The aim is to determine the biaxial strain in the (0001) plane for which Si3C (P3m1) attains a volume per atom of 15.414 Å³, within a tolerance of 0.030 Å³. The calculations are carried out in GPAW with PBEsol. Calculations are available only at the following settings: 0, +0.8, +1.6 and +2.4 %.

The search begins at 0 %, where the result is 14.844 Å³. So far the result is too low. It is known that stretching a crystal usually gives it more volume. The search therefore moves to +1.6 %, which yields 15.231 Å³. Linear estimation from the two latest results suggests a setting of about +2.36 %. The nearest one available, +2.4 %, returns 15.432 Å³. The deviation from the target is within the tolerance, and the search stops here.